The volume per atom of SiGeO4 (P2_1) as a function of biaxial strain in the (001) plane: locating a target value

We look for the biaxial strain in the (001) plane that brings the volume per atom of SiGeO4 (P2_1) to 15.918 Å³, allowing a tolerance of 0.040 Å³. The calculations use PBE in VASP 6.6.1. Calculations are available only at -1.5, -0.75, 0, +0.75 and +1.5 %, so the answer has to be one of these settings.

Starting at 0 %, we find 15.470 Å³. At present the result is too low. We know that stretching a crystal usually gives it more volume, and this points towards +1.5 %. That setting gives 15.899 Å³. The result is therefore acceptable and no further runs are needed.